The task is to find the biaxial strain in the (001) plane at which Bi5SbTe5Se4 (Cm) has a mean nearest-neighbour distance of 2.9666 Å, within 0.0020 Å. Each trial is a PBE+D3(BJ) calculation in VASP. It should be borne in mind that the computations are limited to -2.4, -1.2, 0, +1.2 and +2.4 %.

The opening run is made at 0 %, and it returns 2.9589 Å.

As the current value is too low and stretching a crystal usually moves its atoms apart, the search moves to +1.2 %. This gives 2.9678 Å.

The value is now close enough to 2.9666 Å, and no further runs are needed.

By interpolation between the runs made, the value would equal 2.9666 Å at roughly +1.04 %.